We ask at which biaxial strain in the (001) plane the mean nearest-neighbour distance of KVCuN2 (P-4m2) reaches 2.1277 Å, within 0.0006 Å, and answer with SevenNet-0 calculations in SevenNet 0.13.0. Here the calculation accepts only a few settings, namely -1.5, -1, -0.5 and 0 %.

At −1.5 %, our first run yields 2.1239 Å.

The value so far is too low. Since stretching a crystal usually moves its atoms apart, we move to −1 %, which gives 2.1276 Å. This is within the tolerance, so the search stops here.